Finding the biaxial strain in the (110) plane that gives V3Co (Pm-3n) the wanted volume per atom

Goal: find the biaxial strain in the (110) plane at which the volume per atom of V3Co (Pm-3n) is 12.34 Å³, give or take 0.03 Å³. The calculations are done with HSE06 in the unnamed code. Only a fixed set of settings is available for runs, namely -2, -1, 0, +1 and +2 %.

The first result, at -1 %, is 11.93 Å³.
We know that stretching a crystal usually gives it more volume. With the current value too low, that points toward +1 %, which comes out at 12.22 Å³.
Drawing a straight line through the last two results puts the target near +1.8 %. We run the closest setting, +2 %, and get 12.36 Å³.
With that, the result is inside the tolerance and no further runs are needed.